For AlNi (CsCl type), which pressure gives a density of 6.16 g/cm³? A result within 0.02 g/cm³ counts. We find out with r2SCAN in the unnamed code. Only a fixed set of settings can be run: 0, 3, 6, 9 and 12 GPa.

The first try is at 6 GPa, and it gives 6.26 g/cm³. The last value was too high. Since pressure raises the density, the right move is toward 3 GPa. The result there is 6.16 g/cm³. This is close enough to the target of 6.16 g/cm³, and we stop after two runs.